# Which of the crystals that contain hydrogen has the minimum direct gap I was after

I searched 9 crystals that contain hydrogen for a minimum direct gap of 3.08 eV, with a tolerance of 0.07 eV, calculating one candidate at a time with LDA in Quantum ESPRESSO 7.5. I took the crystal structures from an earlier relaxation with PBEsol and did not relax them again.

Here are the candidates with their known mean atomic mass:

| candidate | structure | mean atomic mass (u) |
|---|---|---|
| BaH2 | P6_3/mmc | 46 |
| KHS | P2_1/m | 24 |
| MgCdB4H16 | Cmm2 | 9 |
| NaHO | P2_1/m | 13 |
| PbH2O2 | Cm | 48 |
| CsNaH2 | R-3m | 39 |
| LiH | rock salt | 4 |
| ZnCdB4H16 | Cmm2 | 11 |
| KPH2SO3 | Cm | 19 |

Earlier results for crystals that contain hydrogen suggest that the minimum direct gap is mostly smaller when the mean atomic mass is higher. That guided my choice.

The first candidate is BaH2, and its minimum direct gap comes out as 2.46 eV.

The value is too low, so CsNaH2 is tried next for its lower mean atomic mass of 39 u. It gives 2.13 eV.

That result for CsNaH2 goes against the trend, so the mean atomic mass alone doesn't decide it. I continued from this point. To bring the value up, KPH2SO3 is chosen for its lower mean atomic mass (19 u). Result: 4.48 eV.

With the value too high, the next candidate is KHS, with a higher mean atomic mass (24 u). It yields 3.04 eV.

So this crystal is the answer, after four runs.